**Strain along [001] under uniaxial stress and the Fermi velocity of TaNbCN (P4/mmm)**

This section determines the strain along [001] under uniaxial stress at which TaNbCN (P4/mmm) has a Fermi velocity of 8.459 ×10⁵ m/s, within 0.006 ×10⁵ m/s, using SCAN in VASP 6.6.1. Runs are restricted to 0, +1.5, +3 and +4.5 %, and no intermediate settings can be computed.

A first run at 0 % results in 8.526 ×10⁵ m/s. Because the opening run already used the outermost setting and came out too high, the search could move in one direction only. The next run used +1.5 %, with the result 8.480 ×10⁵ m/s. The last step went the right way but not far enough, so the next run is at +3 %, further on. It gives 8.459 ×10⁵ m/s. That is close enough to 8.459 ×10⁵ m/s, so the search stops after three runs.